Among 8 crystals of space group R3m, one with a band gap of 4.26 eV (tolerance 0.10 eV) is wanted. Candidates are calculated singly with WC in GPAW. All calculations start from structures relaxed with PBEsol. The candidates and their known mean atomic masses are listed here.

| candidate | mean atomic mass (u) |
|---|---|
| Al2BiSb | 96.18 |
| Ga2BiSb | 117.55 |
| MnCdS2 | 57.87 |
| In2BiSb | 140.09 |
| MgScGa3CdO8 | 37.06 |
| CoO | 37.47 |
| TiSi3O8 | 21.68 |
| GaBSbAs | 69.30 |

In earlier results for crystals of space group R3m, the band gap is mostly smaller where the mean atomic mass is higher. The search relies on this within these crystals. Starting with GaBSbAs, we obtain a band gap of 0.58 eV. Too low. The next candidate, TiSi3O8, has a lower mean atomic mass of 21.68 u and gives 4.28 eV. This is the crystal the search was looking for.